For TiBe (CsCl type), we want the share of Be replaced by Ru that gives a lattice parameter a of 2.967 Å within 0.007 Å. Calculations with PET-OMAD-S in UPET 0.3.1 settle this. We can run the calculations at 0, 25, 50, 75 and 100 %, and at no other settings.

We start at 75 % and obtain 3.026 Å. The result lies too high. A single run shows no direction, so we add one at 25 %, giving 2.963 Å. This result is close enough to 2.967 Å, so we stop here. By interpolation, the setting for exactly 2.967 Å is about 28.2 %.